# Tuning the minimum direct gap of Sr2ZrSnO6 (Pmm2) by pressure

Calculations with PBE in CP2K are used to find the pressure at which Sr2ZrSnO6 (Pmm2) attains a minimum direct gap of 3.182 eV, to within 0.030 eV. A relaxation with PBEsol preceded these calculations and supplied the crystal structures. Calculations are available only at the settings 0, 4, 8 and 12 GPa.

The search begins at 8 GPa, where the result is 3.374 eV. The result lies above the target. Since one run alone does not indicate the direction, a second run follows at 12 GPa, giving 3.557 eV.

A straight line through the last two runs reaches the target at about 3.8 GPa. The nearest available setting is 4 GPa, which gives 3.170 eV. This value lies within the tolerance of the target, so the search stops here.